**Volume per atom of Nb3VO8 (Cmmm) as a function of strain along [001] under uniaxial stress**

Task: find the strain along [001] under uniaxial stress at which Nb3VO8 (Cmmm) has a volume per atom of 11.31 Å³, give or take 0.01 Å³. Each run uses PBEsol in VASP. Bear in mind that the runs are limited to -1.2, 0, +1.2 and +2.4 %.

Run one, at +2.4 %, returns 11.35 Å³. So far the value is too high. Since stretching a crystal usually gives it more volume, the search moves to 0 %. The result is 11.26 Å³. On a straight line through the last two results, the target lies at about +1.3 %. At +1.2 %, the nearest available setting, we get 11.30 Å³. This is within the tolerance, so the search ends.

For reference, the runs are set out below in the order in which they were done.

```
strain (%)  volume per atom (Å³)
2.4                        11.35
0                          11.26
1.2                        11.30
```